## Searching among crystals of space group P3m1 that contain tellurium for a crystal with a chosen effective hole mass

Among 9 crystals of space group P3m1 that contain tellurium, one with an effective hole mass of 0.36 mₑ within 0.04 mₑ is sought. The calculations use LDA in SIESTA 5.4.2, one candidate at a time. The crystal structures used here had been relaxed beforehand with rev-vdW-DF2. Earlier calculations already provide minimum direct gap for all candidates, summarised in this table.

| candidate | minimum direct gap (eV) |
|---|---|
| ScGe2SbTe5 | 0.398 |
| W3MoTeSe7 | 0.964 |
| W2TeSe3 | 1.095 |
| W2Mo2Te3Se5 | 0.751 |
| Sc2GeSb2Te7 | 0.518 |
| WMoTe3Se | 0.678 |
| Mo2TeSe3 | 1.005 |
| W4Te2Se3S3 | 0.934 |
| Y2GeSb2Te7 | 0.590 |

Guiding the choice is a rule from earlier results for crystals of space group P3m1 that contain tellurium: a larger minimum direct gap mostly comes with a larger effective hole mass. Starting with W2Mo2Te3Se5, the calculation gives 1.28 mₑ. Since the result is too high, ScGe2SbTe5 is chosen next for its smaller minimum direct gap of 0.398 eV, and it gives 0.12 mₑ. Next, Sc2GeSb2Te7 is chosen, since its minimum direct gap of 0.518 eV lies nearest to the 0.471 eV given by a straight line through the last two results. It gives 0.28 mₑ. From the last two results, a straight line points to a minimum direct gap of about 0.578 eV. Closest to that is Y2GeSb2Te7, with 0.590 eV, which gives 0.34 mₑ. That matches 0.36 mₑ closely enough, so the search stops after four runs.